### Finding the pressure that gives In4SiO8 (C2/m) a chosen band gap

The pressure is varied for In4SiO8 (C2/m). The aim is a band gap of 1.88 eV, with a tolerance of 0.01 eV. VASP computes each run with r2SCAN. We can run the calculation at 0, 4, 8 and 12 GPa, and at no other setting.

We start at 8 GPa. The result is 1.96 eV.

This is too high. One run does not show which way to go. A second run at 12 GPa gives 2.03 eV.

From the last two runs, a straight line gives about 3.4 GPa. We take 4 GPa, the nearest setting. It returns 1.88 eV.

This is within the tolerance. The search ends.